**Screening of crystals of space group R-3m for a given mean nearest-neighbour distance**

Which of 12 crystals of space group R-3m has a mean nearest-neighbour distance of 2.731 Å, within 0.030 Å? Mean nearest-neighbour distance is calculated for one candidate at a time with PBE in the unnamed plane-wave code.

Mean atomic mass of the candidates, known in advance:

```
candidate	mean atomic mass (u)
Ta2VB6	53
ZrZn2AuPd4	106
Al2RuB6	24
Zr3Nb2N5	53
TaVC2	64
SiGe	50
NaPd4Sb2	99
LiInSe2	70
SiC	20
CoRu	80
ZrCu	77
ZnNi4	60
```

For crystals of space group R-3m, earlier results indicate that the mean nearest-neighbour distance is mostly larger where the mean atomic mass is higher. Candidates are selected accordingly.

1. First calculated: TaVC2, with a mean nearest-neighbour distance of 2.149 Å.
2. The value is too low. ZrZn2AuPd4, whose mean atomic mass is higher at 106 u, is calculated next and gives 2.717 Å.

This crystal fits the search, which ends after two runs.